To find the biaxial strain in the (0001) plane at which MgGeN2 (R3m) has an elastic constant C33 of 311.0 GPa, within 2.0 GPa, a series of PBEsol calculations was run in Quantum ESPRESSO 7.5. Only the settings -1.5, -0.75, 0, +0.75 and +1.5 % were available for the runs.

The first run, at 0 %, gives 300.9 GPa. To learn which way the value moves, a second run is made at +1.5 %, since the result so far is too low. This run gives 280.9 GPa. According to a straight line through the previous two runs, the target lies at about -0.76 %. At -0.75 %, the setting closest to this, the calculation gives 311.4 GPa. The value is close enough to the target, and the search ends after three runs.